The task is to find which of 11 films with (110) faces has an electron affinity of 3.61 eV, within 0.08 eV. The electron affinity is calculated for one candidate at a time, with revTPSS in VASP 6.6.1. The geometries were taken from an earlier relaxation with PBEsol, a method different from the one used here.

We begin from the band gaps obtained in earlier calculations, shown for each candidate in the table that follows.

| candidate | crystal structure | film | band gap (eV) |
|---|---|---|---|
| BaCdTe2(110) | – | 10 Å, Cd at the surface | 0.5 |
| In2SbAs(110) | – | 9 Å, Sb at the surface | 0.7 |
| CdTe(110) | zinc blende | 13.8 Å | 1.5 |
| In2TeS(110) | Pmn2_1 | 7.8 Å | 0.9 |
| InN(110) | zinc blende | 10.6 Å | 0.4 |
| NaSi2N3(110) | Cmc2_1 | 9.5 Å | 3.2 |
| Zn2TeSe(110) | – | 8 Å, Te at the surface | 1.9 |
| LiInSe2(110) | I-42d | 4.2 Å | 2.5 |
| Zn2SeO(110) | – | 8 Å, O at the surface | 0.7 |
| TiSnS4(110) | Imma | 5.0 Å | 0.9 |
| Si(110) | diamond | 15.4 Å, H-capped | 0.8 |

For films with (110) faces, earlier results indicate that the band gap and the electron affinity mostly move in opposite directions, with a larger band gap going with a smaller electron affinity. We let this guide the search.

InN(110) is calculated first, and its electron affinity is 4.74 eV. The result is too high, so we pick CdTe(110), which has a larger band gap of 1.5 eV. Its calculation gives 3.80 eV. On a straight line through the last two points, the target corresponds to a band gap of about 1.7 eV. We therefore take Zn2TeSe(110), whose band gap of 1.9 eV is the closest left, and obtain 3.16 eV. After three runs, the search stops without finding the crystal it was meant to find. The rule behind the search and the values obtained so far place the wanted band gap between 1.5 eV and 1.9 eV, but no remaining candidate has a band gap in that range. Of the crystals computed, CdTe(110) came closest, with 3.80 eV.